## Finding the biaxial strain in the (0001) plane that gives Al2SbAs (R3m) the wanted minimum direct gap

To find the biaxial strain in the (0001) plane that brings the minimum direct gap of Al2SbAs (R3m) to 0.42 eV, within a tolerance of 0.01 eV, a sequence of PBE calculations was run with the unnamed code. In practice this question can only be addressed at -1.6, -0.8, 0, +0.8 and +1.6 %, since these are the only settings at which runs are possible.

The opening run is made at 0 % and returns 0.39 eV. Being too low, the value calls for a second run to find the direction, and at -0.8 % this yields 0.42 eV. As this result falls within the tolerance around the target of 0.42 eV, the search stopped at this point.